Target: a longitudinal speed of sound of 3.4 km/s within 0.2 km/s, among 9 crystals of space group R-3m. Each candidate was calculated individually with MACE-MPA-0 using MACE 0.3.16. For each candidate, the volume per atom is available from earlier calculations and is given in the following table.

| candidate | volume per atom (Å³) |
|---|---|
| Li4AlAgAu2 | 15.163 |
| AuPO2 | 13.419 |
| GaAuO2 | 12.644 |
| CsTe2Se6 | 36.037 |
| ScZn2Al3O8 | 10.389 |
| Ca3In3CdPb | 29.098 |
| Co3Ge2Se2 | 15.048 |
| LaTlS2 | 29.909 |
| Mg2ScAl3O8 | 10.345 |

Among crystals of space group R-3m, a larger volume per atom has mostly gone with a lower longitudinal speed of sound in earlier results, and the selection was made accordingly. The first candidate is CsTe2Se6, with a longitudinal speed of sound of 2.3 km/s. Since the value falls short of the target, LaTlS2 was taken next because of its smaller volume per atom of 29.909 Å³. The result is 3.4 km/s. The result matches the target of 3.4 km/s within the tolerance, so this is the crystal sought.